On the biaxial strain in the (001) plane required for a given band gap of La2NCl3 (Ibam)

The aim is to find the biaxial strain in the (001) plane at which the band gap of La2NCl3 (Ibam) equals 3.335 eV, within a tolerance of 0.006 eV. The calculations use PBEsol in Quantum ESPRESSO. The set of settings at which calculations were possible is limited to -0.5, 0, +0.5 and +1 %.

A first run is made at -0.5 %, giving 3.236 eV. A value that is too low at an extreme setting leaves only one direction open. Accordingly, +0.5 % was examined next, and it gave 3.333 eV. This meets the target: at +0.5 %, the value is 3.333 eV.